### Strain along [001] under uniaxial stress and the band gap of RbGeI2Br (Cm)

For RbGeI2Br (Cm), which strain along [001] under uniaxial stress gives a band gap of 0.70 eV, within 0.01 eV? Each run is a PBEsol calculation in VASP 6.6.1. The calculations can be done at 0, +1.2, +2.4 and +3.6 % and at no other setting.

The first run is at +1.2 %. It gives 0.76 eV. A second run is needed to find the direction, since the value is too high. At +2.4 % it gives 0.82 eV. A straight line through the last two runs reaches the target at about 0.0 %. The nearest available setting is 0 %. It gives 0.70 eV. This lies within the tolerance. The search ends.